The question is which of 8 crystals that contain copper has a maximum zone-centre phonon frequency without LO shift of 624.9 cm⁻¹, within 8.0 cm⁻¹. I calculated candidates one at a time using vdW-DF-cx in SIESTA.

The bulk modulus of each candidate is already known from earlier calculations, and I list it in the table below.

```
candidate	structure	bulk modulus (GPa)
LuTlCu2	Heusler	107
Al3CuP2Se2	P-4m2	76
Ba2CuO2F	R-3m	47
LiLuCu2	Heusler	78
TiZnCu2S4	I-42m	87
Zn2NiCu	Pmmm	151
CuIr	WC type	252
Al3CuP2Te2	P-4m2	68
```

For crystals that contain copper, earlier results point to a pattern: a higher bulk modulus usually comes with a lower maximum zone-centre phonon frequency without LO shift. That is what I went by here.

I began with CuIr and got 246.3 cm⁻¹.

Too low. I moved to Al3CuP2Se2, whose bulk modulus is lower at 76 GPa, and got 448.9 cm⁻¹.

That is too low, so next is a crystal with a lower bulk modulus: Ba2CuO2F, with 47 GPa. It gives 621.0 cm⁻¹.

This crystal fits the target within the tolerance, and I stopped the search after three runs.